The biaxial strain in the (001) plane at which the volume per atom of CdAg2 (I4/mmm) attains 17.764 Å³, to within 0.020 Å³, is to be determined. For this purpose, calculations are carried out with PBEsol using VASP. The settings open to calculation are restricted to -1.5, -0.75, 0, +0.75 and +1.5 %.

The first run, at 0 %, gives 17.669 Å³.

Because the current result is too low and stretching a crystal usually gives it more volume, the search proceeds to +0.75 %. The value found there is 17.763 Å³.

This is within the tolerance, and the search ends.